## Finding a wanted maximum zone-centre phonon frequency without LO shift among crystals that contain tellurium

The search covers 13 crystals that contain tellurium for a maximum zone-centre phonon frequency without LO shift of 157.90 cm⁻¹, within 9.00 cm⁻¹. Each candidate is run separately with r2SCAN+rVV10 in the unnamed code. Already known for all candidates is the mean atomic mass:

```
candidate    structure  mean atomic mass (u)
WTeS               R3m                114.50
PtMoTe4          P-6m2                133.57
W2TeSe3           P3m1                122.03
Ge2TeSe2S         P3m1                 77.14
WTe2               R3m                146.35
Sc2SnTe4          R-3m                102.72
Hg2TeSe            R3m                151.94
PtSnTe4          P-3m1                137.36
GeBi2Te4          R-3m                143.00
MoTe2            P-6m2                117.05
SbAs3Te3Se3         Pm                 96.62
Ga3InTeSe3        P3m1                 86.06
ReWTeS3         P2_1/m                 98.97
```

Among crystals that contain tellurium, those whose mean atomic mass is higher have mostly shown a lower maximum zone-centre phonon frequency without LO shift in earlier results. The search uses this as a guide.

Starting with ReWTeS3, the calculated maximum zone-centre phonon frequency without LO shift is 407.43 cm⁻¹.

The result is too high. Next comes WTe2, whose mean atomic mass is higher (146.35 u). It gives 244.33 cm⁻¹.

To come down, the next choice is Hg2TeSe, whose mean atomic mass of 151.94 u is higher. It gives 163.72 cm⁻¹.

This is the crystal that was wanted, and the search ends.